### Identification of a crystal with a specified work function among films that contain mercury

From a set of 9 films that contain mercury, a crystal with a work function of 2.5 eV, allowing a deviation of 0.1 eV, is to be found. Each candidate is calculated individually in SIESTA 5.4.2 at the PBE level.

Earlier calculations provide the mean nearest-neighbour distance for each candidate. These values are collected below.

| candidate | crystal structure | film | mean nearest-neighbour distance (Å) |
|---|---|---|---|
| Zn2Hg3(101) | – | 12 Å, Zn at the surface | 2.9343 |
| Ag2Au3Hg(11-20) | – | 9 Å, Hg at the surface | 2.8668 |
| MgHgS2(110) | – | 11 Å, Hg at the surface | 2.6345 |
| Zn3HgPt2(001) | – | 7 Å, Hg at the surface | 2.5799 |
| SrInHg(10-10) | – | 9 Å, Hg at the surface | 3.1948 |
| Mg2HgPbS4(110) | – | 11 Å, Pb at the surface | 2.6391 |
| ScCdHg2(0001) | – | 7 Å, Hg at the surface | 3.0695 |
| HgRu2Si(110) | P4/mmm | 8.3 Å | 2.5687 |
| RbHg2(100) | Imma | 10.6 Å | 3.2372 |

Among films that contain mercury, earlier results show that the work function is mostly smaller where the mean nearest-neighbour distance is larger. The candidates are chosen with this in mind.

1. A first calculation is made for Zn2Hg3(101), yielding 3.3 eV.
2. The last result exceeds the target. A candidate with a larger mean nearest-neighbour distance is therefore calculated: SrInHg(10-10) (3.1948 Å), which yields 2.6 eV.

This crystal is therefore accepted as the one looked for, and the search is concluded.